Objective: identify which of 9 crystals of space group Pmmm has a density of 5.6 g/cm³, within 0.2 g/cm³. The density is calculated for one candidate at a time with SevenNet-l3i5 in SevenNet. For guidance, the previously known mean atomic mass of each candidate is listed.

```
candidate	mean atomic mass (u)
NbV2MoO8	35
MnFeNiPd	69
AlCuGeAs2	63
TiTaAl2	71
SiGePb2O8	54
Cr3GaB4	34
Al4CoNi2Rh	48
FeCoNiPd	70
KNaTaNbO6	43
```

For crystals of space group Pmmm, earlier results indicate that mean atomic mass and density mostly rise together: a higher mean atomic mass goes with a higher density. This relation is used to select candidates.

The search begins with MnFeNiPd, which gives 9.0 g/cm³.

Since the value exceeds the target, the search moves to a lower mean atomic mass. NbV2MoO8, at 35 u, gives 5.0 g/cm³.

The two most recent results, on a straight line, reach the target at a mean atomic mass of approximately 40 u. Calculated next: KNaTaNbO6 (43 u), with 5.5 g/cm³.

This crystal meets the criterion, which concludes the search.